The task is to locate the biaxial strain in the (0001) plane for which the density of NbMoCN (P3m1) equals 8.086 g/cm³, with a tolerance of 0.030 g/cm³. All runs use PBE in SIESTA. Because the runs were restricted to -2.4, -1.2, 0, +1.2 and +2.4 %, intermediate settings are not considered here.

The search begins at 0 %, where the result is 8.235 g/cm³. It is known that stretching a crystal usually lowers its density. With the current value too high, the search therefore continues at +1.2 %, where the result is 8.087 g/cm³. The result is close enough to the target value of 8.086 g/cm³, so the search ends after two runs.